Search for a target mean nearest-neighbour distance among crystals of two elements

The search seeks, among 13 crystals of two elements, one with a mean nearest-neighbour distance of 3.139 Å to within 0.040 Å, calculating each candidate in turn with PBE+D3 in VASP 6.6.1.

Each candidate's mean atomic mass, known in advance, is given below.

```json
[
  {"candidate": "InBi", "structure": "P4/nmm", "mean atomic mass (u)": 161.90},
  {"candidate": "Mg3Bi2", "structure": "P-3m1", "mean atomic mass (u)": 98.17},
  {"candidate": "Al2Cu", "structure": "antifluorite", "mean atomic mass (u)": 39.17},
  {"candidate": "LaHg", "structure": "CsCl type", "mean atomic mass (u)": 169.75},
  {"candidate": "Sb2Se3", "structure": "Pnma", "mean atomic mass (u)": 96.09},
  {"candidate": "GaTe", "structure": "P6_3/mmc", "mean atomic mass (u)": 98.66},
  {"candidate": "InAu", "structure": "P4/mmm", "mean atomic mass (u)": 155.89},
  {"candidate": "SiGe9", "structure": "R3m", "mean atomic mass (u)": 68.18},
  {"candidate": "KC", "structure": "I4_1/acd", "mean atomic mass (u)": 25.55},
  {"candidate": "BaF2", "structure": "fluorite", "mean atomic mass (u)": 58.44},
  {"candidate": "Sr3In", "structure": "Fm-3m", "mean atomic mass (u)": 94.42},
  {"candidate": "InSb", "structure": "zinc blende", "mean atomic mass (u)": 118.29},
  {"candidate": "Li3P", "structure": "P6_3/mmc", "mean atomic mass (u)": 12.95}
]
```

The choice is guided by earlier results for crystals of two elements, in which the mean nearest-neighbour distance is mostly larger where the mean atomic mass is higher. GaTe is taken first and gives 2.566 Å. Too low, so the search turns to a higher mean atomic mass, choosing LaHg (169.75 u), which gives 3.341 Å. The last two results, joined by a straight line, point to a mean atomic mass near 151.22 u. Among those left, InAu at 155.89 u is closest, and it gives 3.000 Å. A straight line through the last two results puts the target at a mean atomic mass of about 161.54 u. Of those left, InBi comes nearest (161.90 u) and gives 3.121 Å. This crystal meets the criterion, and the search concludes after four runs.